I looked for a crystal with a formation energy of -2.6635 eV/atom, within 0.1000 eV/atom, among 15 crystals that contain hafnium, working through them one at a time with PBE in VASP. The mean atomic mass, which did not need calculating, is given for each candidate in the table below.

```
candidate,mean atomic mass (u)
HfMn (WC type),117
Zr4HfCN4 (R3m),61
Mg2HfSnO6 (I4/m),44
HfFeNi (P-4m2),98
HfTa3N4 (P4/mmm),97
Sr2HfSnO6 (P4/m),57
HfMn2Pd9 (R-3m),104
Zr3Hf3N8 (Imm2),66
LaHfTaO6 (P312),66
CaSc2HfO6 (R32),40
Sr2HfFeO6 (Fm-3m),51
HfSn3O8 (Pmm2),55
ZrHf2SiO8 (Cmm2),50
Hf3W4Si5 (Cm),118
HfTaCN (Pmm2),96
```

Since earlier results for crystals that contain hafnium show that a higher mean atomic mass mostly comes with a higher formation energy, I let this guide the choice.

For CaSc2HfO6, the first one I calculated, the result was -3.2545 eV/atom. That is too low, so next I took a crystal with a higher mean atomic mass: Sr2HfFeO6, whose mean atomic mass is 51 u. It gave -2.6574 eV/atom. That matches -2.6635 eV/atom, so this crystal is the one the search was after.